For GaS (single layer), the aim is a lattice parameter a of 3.5841 Å, within 0.0100 Å. The question is what share of Ga replaced by In gets there, and PET-MAD-S 1.6 calculations in UPET 0.3.1 answer it. The search is confined to 0, 25, 50, 75 and 100 %, as these are the only settings at which runs can be made.

The search opens at 25 %, with a result of 3.6548 Å.

With the value too high and no direction yet known, the next calculation goes to 75 %. It returns 3.7999 Å.

Drawing a straight line through the last two results points to roughly 1 %. The closest setting on offer, 0 %, yields 3.5857 Å.

That is within the tolerance, so the search ends after three runs.